Let's find, for GaN (wurtzite), the share of Ga replaced by Al at which the band gap is 3.11 eV, allowing 0.08 eV either way. The calculations are done with HSE06@PBE in GPAW. Just so it's clear where the structures come from, they had been relaxed with PBE beforehand, not with the method used for these values. The runs available to us cover 0, 16.7, 50, 83.3 and 100 %, and nothing in between.

First we try 0 %, which gives 2.92 eV. Look at where we started: an end of the range, and the value was already too low. Only one direction is left, so we go to 50 %, which gives 4.15 eV. Now we've bracketed it somewhere between 0 % and 50 %. The next run is at 16.7 %, between the two, and gives 3.34 eV. So the search ends without a hit. 0 % and 16.7 % are neighbours, and 3.11 eV falls between their results, but neither is within the tolerance. The closer one is 0 %, at 2.92 eV. A straight line between the two reaches 3.11 eV at about 8 %.